The lattice parameter a of SrCaTi2O6 (I-42m) is to be brought to 5.3768 Å, within 0.0040 Å, by adjusting the pressure. Each setting is calculated with PBEsol using VASP. Calculations are available only at the following settings: 0, 2, 4 and 6 GPa.

The first run, at 0 GPa, gives 5.4126 Å. As the result to date is too high, and because pressure usually shortens the lattice parameters, the search moves to 4 GPa. This gives 5.3692 Å. With the target bracketed by 0 GPa and 4 GPa, the next setting is 2 GPa, which lies between them. The value there is 5.3903 Å. Here the search finishes with no setting inside the tolerance. The results for 2 GPa and 4 GPa, which sit next to each other among the available settings, bracket the target of 5.3768 Å. The nearest result is that of 4 GPa, 5.3692 Å, and a linear estimate puts the target at about 3.3 GPa.